### Which of the crystals that contain antimony has the wanted maximum zone-centre phonon frequency without LO shift

Target: a maximum zone-centre phonon frequency without LO shift of 147.31 cm⁻¹, within 20.00 cm⁻¹. The candidates are 8 crystals that contain antimony. We run MACE-MPA-0 calculations in MACE, one crystal after another.

The volume per atom of every candidate is already known from earlier calculations. Here they are.

\begin{tabular}{lrr}
\hline
candidate & structure & volume per atom (Å³) \\
\hline
Al6Sb2As3P & P3m1 & 19.61 \\
Sb3Te4 & P6\_3/m & 34.66 \\
SrCu3AuSb2 & R3m & 20.68 \\
Zn4B3SbO10 & Cm & 12.10 \\
LuSbO4 & I4\_1/a & 12.34 \\
Nb2SbC & P6\_3/mmc & 16.11 \\
RbKSb2O6 & P4/mmm & 13.36 \\
GaBSbN & P3m1 & 15.91 \\
\hline
\end{tabular}

The choice is guided by earlier results for crystals that contain antimony. They show that a larger volume per atom mostly comes with a lower maximum zone-centre phonon frequency without LO shift.

For GaBSbN, the first candidate, we get 595.60 cm⁻¹. This is too high. So we pick a crystal with a larger volume per atom: SrCu3AuSb2, at 20.68 Å³. It gives 167.10 cm⁻¹. This is the crystal the search was after. It took two runs to find it.